The aim here is a minimum direct gap of 1.87 eV for Zn2CdHgS4 (P3m1), to within 0.05 eV, by adjusting the thickness of a film with (11-20) faces. Each trial is a calculation with PBE in GPAW. Before these calculations, each structure was relaxed with another method, PBEsol. It helps to keep in mind that the calculations cover just 3.9, 5.9, 7.9 and 9.8 Å, and nothing beyond these settings.

Starting at 9.8 Å, the calculation returns 1.62 eV. The first run already used a setting at one end of the available range, and its result came out too low. That leaves only settings on one side to try, so the next run uses 5.9 Å. It gives 2.07 eV. With the target caught between 5.9 Å and 9.8 Å, a run at 7.9 Å comes next. The result is 1.84 eV. The search ends at 7.9 Å, where the result of 1.84 eV meets the target, after three runs.